The density of SnPbTeSe (P4/mmm) as a function of strain along [001] under uniaxial stress

At what strain along [001] under uniaxial stress is the density of SnPbTeSe (P4/mmm) equal to 7.604 g/cm³, within 0.020 g/cm³? We settle this with PBEsol calculations in VASP 6.6.1. Keep in mind that the runs are limited to -3, -1.5, 0, +1.5 and +3 %.

The first run, at 0 %, gives 7.385 g/cm³. The current value is too low. From physics, stretching a crystal usually lowers its density, so the search moves on to -1.5 %. The result is 7.486 g/cm³.

The last two runs, joined by a straight line, point to roughly -3.3 %. We take -3 %, the nearest option, which gives 7.592 g/cm³. This lands close enough to 7.604 g/cm³, and we stop.